## Pressure as a means of setting the minimum direct gap of RbBr (rock salt)

At which pressure does the minimum direct gap of RbBr (rock salt) come to 5.87 eV, within 0.03 eV? This question is addressed by HSE06@PBE calculations performed with GPAW. Structural relaxation was carried out beforehand at the PBEsol level. Runs are available exclusively at 0, 1.5, 3 and 4.5 GPa, and no intermediate settings were examined.

At 0 GPa, the first run returns 5.47 eV. With the extreme setting yielding an insufficient value in the first run, the remaining candidates all lie on a single side. The subsequent calculation at 1.5 GPa returns 5.70 eV.

The last two runs, joined by a straight line, indicate a setting of about 2.6 GPa. The nearest available choice is 3 GPa, returning 5.88 eV. The result agrees with 5.87 eV to within the tolerance, so the search ends here, after three runs in total.